# Static permittivity of Cs2IBr (P4/mmm) as a function of biaxial strain in the (001) plane

Calculations with PBE in ABINIT are used to find the biaxial strain in the (001) plane at which the static permittivity of Cs2IBr (P4/mmm) comes to 9.27, allowing a deviation of 0.04. The available settings are restricted to -1.5, -1, -0.5 and 0 %, and no intermediate values can be computed.

Starting at -1.5 %, one obtains 8.99.

A value that is too low at the extreme setting used first confines the search to one side. Accordingly, the next run is made at -1 % and gives 9.25. It agrees with the target of 9.27 within the tolerance, which concludes the search.